# LuYO3 (P3m1): determination of the biaxial strain in the (0001) plane required for a specified band gap

At what biaxial strain in the (0001) plane does LuYO3 (P3m1) have a band gap of 4.664 eV, within 0.010 eV? This is determined by calculation, using SCAN in GPAW. The crystal structures were relaxed beforehand with PBEsol. For this study, calculations are possible at -1, 0, +1 and +2 % and at no other setting.

At 0 % the result is 4.738 eV.
The result exceeds the target, but one run cannot show the trend. A second run at +2 % gives 4.600 eV.
The last two runs, joined by a straight line, point to about +1.1 %. The run at +1 %, the nearest available, gives 4.670 eV.
The result is within tolerance of the target of 4.664 eV, and the search closes here.